**Search among crystals that contain yttrium by density of states near the Fermi level**

Calculations with SCAN in VASP 6.6.1 are made, candidate by candidate, to find which of 13 crystals that contain yttrium reaches a density of states near the Fermi level of 0.90 states/eV per atom within 0.03 states/eV per atom. Structural relaxation had been carried out separately, with PBE, prior to these calculations.

The mean atomic mass is already known for each candidate and is listed below.

| candidate | structure | mean atomic mass (u) |
|---|---|---|
| Y4MgScOs2 | R-3m | 101 |
| LaYTi2O6 | Pm | 42 |
| YGa2Ni2C | I4/mmm | 60 |
| Y3TiN4 | Pm-3m | 46 |
| YHfCoNi | Pmc2_1 | 96 |
| YTaS2 | R-3m | 83 |
| YNi2P2C | I4/mmm | 47 |
| BaYAs | I4/mmm | 100 |
| YTlGe | Cmcm | 122 |
| YScTi2O6 | P3m1 | 33 |
| YAlGe | Cmcm | 63 |
| YHf2Ta | Pmm2 | 157 |
| YInSb2N4 | Pmm2 | 63 |

Earlier results for crystals that contain yttrium show that those with a higher mean atomic mass mostly have a higher density of states near the Fermi level. For crystals that contain yttrium, this is used to guide the choice.

1. For YTlGe, the first candidate, a density of states near the Fermi level of 0.51 states/eV per atom is obtained.
2. A higher mean atomic mass is sought because the last value is too low. The candidate YHf2Ta (157 u) is taken and gives 0.88 states/eV per atom.

This is the crystal that was looked for. The search is concluded after two runs.